Among 9 crystals that contain tin, we look for one whose band gap comes to 1.8 eV, with a tolerance of 0.1 eV. We compute the band gap candidate by candidate, using PW91 in GPAW. The calculations use crystal structures that we relax beforehand with PBE. Each candidate comes with a known mean atomic mass, listed in the table below.

```
candidate            mean atomic mass (u)
BaAg2SnSe4 (I222)                    98.5
HgSnTeS (R3m)                       119.7
SnSiO4 (P-42_1m)                     35.1
Ni3Ag3Au2Sn4 (P2/m)                 114.0
Mg2GeSnO4 (Pm)                       38.0
LaTiAlSnO6 (F-43m)                   42.8
TiPt2SnS8 (C2/m)                     67.8
Si3Ge2SnC2 (Pm)                      46.5
SnPTe3 (P2_1/c)                     106.5
```

The choice follows a trend from earlier results. In crystals that contain tin, the band gap is mostly smaller when the mean atomic mass is higher.

1. The search opens with Si3Ge2SnC2, which gives 0.0 eV.
2. This is below the target, so we pick a crystal with a lower mean atomic mass next: SnSiO4, with a mean atomic mass of 35.1 u. It gives 1.8 eV.

That is close enough to 1.8 eV, and the search ends with this crystal.